We seek the share of Si replaced by C for which the calculated Young's modulus of Si (P6_3/mmc) equals 415 GPa within 50 GPa. All runs use PBEsol in VASP. For this question, the available settings are 0, 25, 50, 75 and 100 % only.

We begin at 75 %, which yields 602 GPa. The result exceeds the target, but from one run alone the direction of change is unknown. A second run at 50 % gives 434 GPa. This agrees with the target of 415 GPa to within the tolerance, which ends the search after two runs.